### TiMoN2 (P6_3/mmc): biaxial strain in the (0001) plane required for a given mean nearest-neighbour distance

The question was at which biaxial strain in the (0001) plane the mean nearest-neighbour distance of TiMoN2 (P6_3/mmc) would be 2.165 Å, with a tolerance of 0.001 Å. It was answered by runs with MACE-MPA-0 in MACE 0.3.16. The available settings were limited to -2, -1, 0, +1 and +2 %, and no runs were made at other values.

Starting at 0 %, the calculation returned 2.157 Å. +2 % was tried next and gave 2.171 Å. It had been chosen because the value was too low and because stretching a crystal usually moves its atoms apart. The straight line through the two most recent results crossed the target near +1.1 %. At +1 %, the nearest available setting, the result was 2.164 Å. The result lay within the tolerance around the target of 2.165 Å, so no further run was made.